**Selecting crystals of space group C2/m by volume per atom**

Which of 12 crystals of space group C2/m has a volume per atom of 9.36 Å³, within 0.70 Å³? The volume per atom is calculated with PBEsol in GPAW, one candidate at a time. For every candidate the mean atomic mass is available beforehand:

```
candidate    mean atomic mass (u)
Cd3SnTe2Se2                   109
CoCu                           61
RbAuBr3                       104
Ge2SeS                         64
NbWSi2Ge2                      80
Sc2Ti2O7                       27
Al3Cu3Ru4                      68
NaAgH2F4                       26
Al2O3                          20
SnPb4Te3S2                    139
Zr2HfSiO8                      43
BiAs                          142
```

In earlier results for crystals of space group C2/m, those whose mean atomic mass is higher mostly have a larger volume per atom. The selection follows this rule, restricted to crystals of space group C2/m.

1. The first candidate is SnPb4Te3S2, with a volume per atom of 29.69 Å³.
2. Too high: the search moves to a lower mean atomic mass, choosing Sc2Ti2O7 (27 u). The result is 12.99 Å³.
3. Above target, so a lower mean atomic mass is needed. Al2O3, at 20 u, gives 9.53 Å³.

This matches the target of 9.36 Å³ within the tolerance, so the crystal is the one looked for.